# The pressure at which Nb (bcc) reaches the wanted density of states near the Fermi level

For Nb (bcc), we want a density of states near the Fermi level of 1.475 states/eV per atom (within 0.007 states/eV per atom) and ask which pressure gives it. Calculations with MS2 in VASP were used to find out. Our choice was restricted to the settings we could actually run, which were 0, 4, 8 and 16 GPa.

The first run, at 0 GPa, gives 1.496 states/eV per atom. The value from the first run, at the extreme setting, was too high. With only one direction left to go, we moved on to 8 GPa. This run gave 1.429 states/eV per atom. A linear estimate based on the last two runs gives about 2.5 GPa. We ran 4 GPa, as close to that as possible, and obtained 1.461 states/eV per atom. In the end no setting worked. The settings 0 GPa and 4 GPa are neighbours, and 1.475 states/eV per atom falls between their results, yet both miss the tolerance. The nearest is 4 GPa, giving 1.461 states/eV per atom, and a linear interpolation puts the target at roughly 2.4 GPa.